### Determination of the biaxial strain in the (001) plane at which KTaO3 (cubic perovskite) attains a prescribed strain normal to the plane

The aim is to find the biaxial strain in the (001) plane that brings the strain normal to the plane of KTaO3 (cubic perovskite) to 0.60 %, within 0.08 %. This is done by a sequence of calculations with PW91 in GPAW. The settings open to calculation are restricted to -2, -1, +1 and +2 %.

The first run, at -1 %, gives 0.36 %. The value obtained so far is too low. Since a crystal that is stretched in a plane usually gets thinner across it, the next run is made at -2 %, which gives 0.75 %. The target of 0.60 % lies between the results for the neighbouring settings -2 % and -1 %, but neither result falls within the tolerance. The closest is obtained at -2 %, with 0.75 %. A linear interpolation between the two results reaches the target at about -1.6 %.